Among 14 crystals of space group P3m1, a crystal with a maximum zone-centre phonon frequency without LO shift of 260.11 cm⁻¹ ± 20.00 cm⁻¹ is sought. Candidates are calculated one by one with PET-OMat-S in UPET.

Values of the mean nearest-neighbour distance from earlier calculations are given for each candidate in the table below.

```json
[
  {"candidate": "TaSi7C8", "mean nearest-neighbour distance (Å)": 1.91},
  {"candidate": "Al6Ni2CuPt", "mean nearest-neighbour distance (Å)": 2.43},
  {"candidate": "NiRhRu2", "mean nearest-neighbour distance (Å)": 2.58},
  {"candidate": "TiAlMo", "mean nearest-neighbour distance (Å)": 2.80},
  {"candidate": "CoNiPCl", "mean nearest-neighbour distance (Å)": 2.21},
  {"candidate": "Al2AsP", "mean nearest-neighbour distance (Å)": 2.41},
  {"candidate": "HfVRuN3", "mean nearest-neighbour distance (Å)": 2.12},
  {"candidate": "ZrSi2Ge2C", "mean nearest-neighbour distance (Å)": 2.22},
  {"candidate": "Ti2Sn2Pb3C3", "mean nearest-neighbour distance (Å)": 2.35},
  {"candidate": "TiTa3N2", "mean nearest-neighbour distance (Å)": 2.17},
  {"candidate": "Ni5Ru3Si2Ge2", "mean nearest-neighbour distance (Å)": 2.42},
  {"candidate": "LaInS3", "mean nearest-neighbour distance (Å)": 2.72},
  {"candidate": "Y2AlGa3N6", "mean nearest-neighbour distance (Å)": 2.20},
  {"candidate": "Al2GaSbN4", "mean nearest-neighbour distance (Å)": 1.96}
]
```

The selection uses a trend seen in earlier results for crystals of space group P3m1: a larger mean nearest-neighbour distance mostly comes with a lower maximum zone-centre phonon frequency without LO shift.

First, TiTa3N2 is calculated, giving 561.53 cm⁻¹. The result is too high. NiRhRu2, with a larger mean nearest-neighbour distance of 2.58 Å, follows and gives 272.15 cm⁻¹. This is within the tolerance of the target, so this crystal is the one sought.